Here we have 12 crystals that contain arsenic. We want one whose bulk modulus is 65.81 GPa, give or take 0.70 GPa. The runs use PBE in the unnamed code, one candidate at a time.

Earlier calculations give the volume per atom of each candidate. The table below lists them.

```
candidate           volume per atom (Å³)
Ba2AuPtAs2 (P-6m2)                 27.32
Al3In3SbAs2P3 (Pm)                 25.74
Al3Ga3Sb2As4 (Cm)                  25.62
GaAs (NiAs type)                   19.80
WSiAs (P4/nmm)                     15.68
AlGa2InSb3As (Cm)                  30.01
MgGa2As2 (R-3m)                    21.99
Al6Sb3AsP2 (Cm)                    25.72
GaIn4As5 (I-4m2)                   28.39
AlGa2Sb2As (P3m1)                  27.86
Sn4As3P (Pm-3m)                    23.86
AlGaInAs3 (Imm2)                   25.47
```

Among crystals that contain arsenic, a larger volume per atom mostly goes with a lower bulk modulus. Earlier results show this. It guides our choice. First we calculate AlGa2Sb2As. Its bulk modulus is 50.30 GPa. This lies below the target. So we move to a smaller volume per atom. Al3In3SbAs2P3 has 25.74 Å³ and gives 58.53 GPa. The straight line through the last two results reaches the target at a volume per atom of about 23.86 Å³, and Sn4As3P (23.86 Å³) is closest among those left. It gives 65.86 GPa. The result is close enough to 65.81 GPa, and the search stops here.